The question is which of 11 crystals that contain titanium has a density of 6.48 g/cm³, within 0.30 g/cm³. The density is calculated for one candidate at a time with PET-OMat-S in UPET 0.3.1.

The following table lists the candidates together with the mean atomic mass of each, already known.

| candidate | mean atomic mass (u) |
|---|---|
| TiCdCu2S4 (I-42m) | 52.0 |
| TiTa4Mo (C2/m) | 144.6 |
| TiWN (I4_1md) | 81.9 |
| TiNiSi2 (P4/mmm) | 40.7 |
| Hf2TiWO8 (Cmm2) | 59.7 |
| ScTiB4 (Immm) | 22.7 |
| TiTaN2 (Imm2) | 64.2 |
| TiGeO4 (P6_3) | 30.7 |
| TiSiO4 (P-6m2) | 23.3 |
| TiTaAl2Co4 (P4/mmm) | 64.8 |
| TiCoO3 (R-3) | 31.0 |

The selection relies on a trend found earlier for crystals that contain titanium: a higher mean atomic mass mostly accompanies a higher density.

For TiSiO4, the first candidate, the calculation gives 1.85 g/cm³. Too low a result calls for a higher mean atomic mass. The candidate TiTaAl2Co4, at 64.8 u, gives 8.50 g/cm³. Joining the two most recent results by a straight line indicates a mean atomic mass of about 52.2 u. Among those left, TiCdCu2S4 (52.0 u) lies nearest and gives 4.21 g/cm³. A linear estimate from the last two results puts the target near a mean atomic mass of 58.8 u. The closest remaining candidate is Hf2TiWO8, with 59.7 u, which yields 8.18 g/cm³. The four runs made did not yield the wanted crystal. Its mean atomic mass is expected to lie between 52.0 u and 59.7 u, an estimate based on the results so far and on the rule that directed the search. Every untried candidate lies outside this interval. The closest value obtained was 8.18 g/cm³, for Hf2TiWO8.